At which share of S replaced by Te does the lattice parameter b of HfSn2SeS5 (single layer) come to 20.9673 Å, within 0.1000 Å? Calculations with PBE, run in the unnamed code, are used to settle this. No runs can be made between the listed settings, which are 0, 40, 60, 80 and 100 %.

The initial run is made at 80 % and returns 21.5114 Å. This is too high, and a single run does not show which way the setting should move, so a second run follows at 40 %. It gives 20.4407 Å.

A linear estimate based on the last two runs gives about 60 %, and the run at the nearest available setting, 60 %, results in 20.9659 Å. The value is close enough to the target, and the workflow ends the search at this point.